This search concerns HfTeS (single layer) and its band gap. The target is 0.30 eV, with a tolerance of 0.05 eV. The setting to vary is the share of Te replaced by Se, and the runs use r2SCAN in GPAW. The available settings are limited to 0, 25, 50, 75 and 100 %.

The search starts at 50 %. The result is 0.78 eV. This is too high. With one run, the right direction is unknown. The second run uses 100 %. Its result is 1.24 eV. The value moved away from the target. We therefore try 25 %, in the opposite direction. This gives 0.45 eV. A straight line through the two latest runs suggests about 11 %. The run is made at 0 %, the closest available setting. It gives 0.30 eV. This is within the tolerance of the target. The search stops here.